To find the isotropic strain that brings the shortest interatomic distance of CaO (rock salt) to 2.459 Å within 0.002 Å, a series of PBE calculations was run in the unnamed plane-wave code. Calculations are, however, available only at -3, -2.5, -2, -1.5, -1, -0.5, 0, +0.5, +1, +1.5 and +2 %, so the answer must be drawn from these settings alone.

The first run, at -0.5 %, gives 2.403 Å. Because stretching the lattice lengthens the bonds, a value that is too low indicates which side of the range to explore. The next run, at +1.5 %, yields 2.452 Å. A straight line through the last two runs reaches the target at about +1.79 %. The nearest available setting is +2 %, which gives 2.464 Å. Thus no available setting reproduces the target of 2.459 Å to within the tolerance. It lies between the values obtained for the adjacent settings +1.5 % and +2 %. The closer is +2 %, with 2.464 Å, and interpolating in a straight line between the two gives about +1.79 %.